For MgZn2SnO4 (C2/m), the question is which pressure gives a density of 5.9 g/cm³ within 0.1 g/cm³. It is answered with PBE calculations, run in GPAW 26.7.0. Calculations can be run only at the settings 0, 4, 8 and 12 GPa, so the answer has to be taken from among these values.

At 0 GPa, the first run yields 5.7 g/cm³.

Here the value is too low, and pressure raises the density. This points to 8 GPa as the next setting, which yields 6.2 g/cm³.

A linear estimate from the last two results places the target near 3.2 GPa, so the next run is at 4 GPa, the closest setting. It gives 6.0 g/cm³.

Since this falls within the tolerance, the search is complete after three runs.